I wanted to know at which biaxial strain in the (10-10) plane the mean nearest-neighbour distance of AlH3 (R-3c) reaches 1.733 Å, within 0.001 Å. I answered this with calculations using PBEsol in ABINIT. My runs can be set up at -1, 0, +1 and +2 % and nowhere else.

A first calculation at 0 % gives 1.727 Å. So far the value is too low. Since stretching a crystal usually moves its atoms apart, I moved to +1 %, which gives 1.730 Å. A straight line through the last two runs reaches the target at about +2.0 %. The nearest setting available is +2 %, which gives 1.733 Å. With this result the search is finished, after three runs in total.